The task is to find, among 10 crystals that contain cobalt, the one with a formation energy of -0.147 eV/atom within 0.030 eV/atom. Calculations with PBEsol in Quantum ESPRESSO treat the candidates one by one. The candidates and their known mean atomic masses are as follows.

| candidate | structure | mean atomic mass (u) |
|---|---|---|
| GaCoCu2 | Heusler | 63.94 |
| Cr2CoO4 | spinel | 32.42 |
| CoNiMo6B6 | C2/m | 54.16 |
| Co2Ni2Pt | R-3m | 86.07 |
| HfV2Co2 | I4/mmm | 79.65 |
| TiCo2MoSi2 | Pmc2_1 | 52.98 |
| CoAgAu4Sn6 | P3m1 | 138.91 |
| TiCoNiRu | F-43m | 66.64 |
| NbCo2Cu | P4/mmm | 68.58 |
| AlCo | CsCl type | 42.96 |

Among crystals that contain cobalt, a higher mean atomic mass mostly goes with a higher formation energy, according to earlier results. The search uses this to choose candidates.

1. Co2Ni2Pt comes first and gives 0.054 eV/atom.
2. Since the value lies above the target, the search picks HfV2Co2, whose mean atomic mass of 79.65 u is lower. It gives 0.064 eV/atom.
3. The step to HfV2Co2 goes the wrong way despite the rule of thumb. The mean atomic mass guides the search only roughly. Since the value lies above the target, the search picks NbCo2Cu, whose mean atomic mass of 68.58 u is lower. It gives -0.010 eV/atom.
4. By a linear estimate, the target corresponds to a mean atomic mass of about 48.09 u. Of the candidates left, TiCo2MoSi2 with 52.98 u comes closest and returns -0.748 eV/atom.
5. A linear estimate from the last two results places the target near a mean atomic mass of 65.68 u. The closest candidate left is TiCoNiRu, at 66.64 u, which yields -0.156 eV/atom.

This crystal meets the target of -0.147 eV/atom, so no further candidate follows.